The question is at which biaxial strain in the (110) plane the minimum direct gap of GeO2 (rutile) reaches 1.932 eV, to within 0.030 eV. Calculations with Quantum ESPRESSO at the PBEsol level are used to answer it. Calculations are, however, available only at -2.25, -1.5, -0.75 and 0 %, so the answer must be drawn from these settings alone.

At -0.75 %, the calculation yields 1.762 eV. The value falls short of the target. Since one run alone does not reveal the direction of change, a further calculation is performed at -2.25 %, yielding 2.140 eV. On a linear estimate, the target should be met at approximately -1.42 %. The closest setting on offer is -1.5 %, and there the result is 1.950 eV. This falls within the tolerance, and the search concludes after three runs.